The search concerns 13 crystals that contain aluminium. The aim is to find one with a formation energy of -0.40 eV/atom ± 0.04 eV/atom, calculating the candidates one at a time with PET-OMat-S in UPET. The table lists the mean nearest-neighbour distance of each candidate, taken from earlier calculations.

| candidate | mean nearest-neighbour distance (Å) |
|---|---|
| AlInAsP3 (P3m1) | 2.410 |
| AlNiCuAu (F-43m) | 2.608 |
| Al2CuPt (P4/mmm) | 2.632 |
| Al3NiPtIr (P4mm) | 2.574 |
| NbCrAlC (P6_3mc) | 2.215 |
| TiNbAl2Cu4 (P4/mmm) | 2.607 |
| Ti8Al2C3N3 (P3m1) | 2.202 |
| AlInBiSb (R3m) | 2.764 |
| Mn3Zn2Al (P4/mmm) | 2.627 |
| Al4Te3S (Pm-3m) | 2.870 |
| Sc3AlInN5 (Cmcm) | 2.163 |
| AlGaSbAs (P3m1) | 2.557 |
| Al3Cu2Ag (P4/mmm) | 2.639 |

In earlier results for crystals that contain aluminium, the mean nearest-neighbour distance and the formation energy mostly rise together: a larger mean nearest-neighbour distance comes with a higher formation energy. The search uses this. For the first candidate, AlNiCuAu, the calculated formation energy is -0.23 eV/atom. The result exceeds the target. The next candidate should have a smaller mean nearest-neighbour distance, and AlGaSbAs, at 2.557 Å, is chosen. It yields -0.24 eV/atom. This is too high, so a crystal with a smaller mean nearest-neighbour distance is next: NbCrAlC, with 2.215 Å. It gives -0.31 eV/atom. A value above the target calls for a smaller mean nearest-neighbour distance. The choice is Sc3AlInN5, whose mean nearest-neighbour distance is 2.163 Å, and its result is -1.28 eV/atom. The last two results, taken on a straight line, point to a mean nearest-neighbour distance near 2.210 Å. The next candidate is therefore Ti8Al2C3N3, at 2.202 Å, which gives -1.17 eV/atom. The search yields no result. By the rule of the search and the values obtained so far, the required mean nearest-neighbour distance is between 2.202 Å and 2.215 Å. The candidates not yet tried all fall outside this range. The closest value, -0.31 eV/atom, belongs to NbCrAlC.